This page tracks a search through 11 crystals of space group Cm that contain sulfur for a band gap of 0.644 eV within 0.040 eV, with each candidate calculated separately in VASP 6.6.1 at the r2SCAN+D4 level. Structure relaxation was done separately with r2SCAN+D3(BJ) before the calculations shown here.

The following table lists the mean atomic mass of all candidates, which is already available.

| candidate | mean atomic mass (u) |
|---|---|
| Bi5SbTe2S7 | 110 |
| In6Se5S | 93 |
| Al6Se5S | 49 |
| In4Te2SeS | 103 |
| Bi5SbTe4S5 | 122 |
| GaIn3Te2SeS | 98 |
| Bi3SbTeSe3S2 | 118 |
| Ga6Se5S | 70 |
| Bi5SbS9 | 97 |
| In2SeS | 85 |
| GaSb3Te2SeS3 | 87 |

For crystals of space group Cm that contain sulfur, earlier results suggest that the mean atomic mass and the band gap mostly move in opposite directions, so those with a higher mean atomic mass tend to have a smaller band gap. This guides the choice.

Starting with In2SeS, the band gap is 1.503 eV.

Because the result is too high, we choose Bi5SbTe4S5 next, whose mean atomic mass of 122 u is higher. Its value is 0.545 eV.

Drawing a straight line through the two latest results suggests a mean atomic mass of roughly 118 u. The closest remaining crystal is Bi3SbTeSe3S2, at 118 u, which yields 0.525 eV.

Contrary to the rule of thumb, Bi3SbTeSe3S2 takes us further from the target, which shows that the mean atomic mass alone does not decide the outcome. We carry on from here. Because the result is too low, we choose Bi5SbTe2S7 next, whose mean atomic mass of 110 u is lower. Its value is 0.669 eV.

This crystal meets the tolerance, and the search closes after four runs.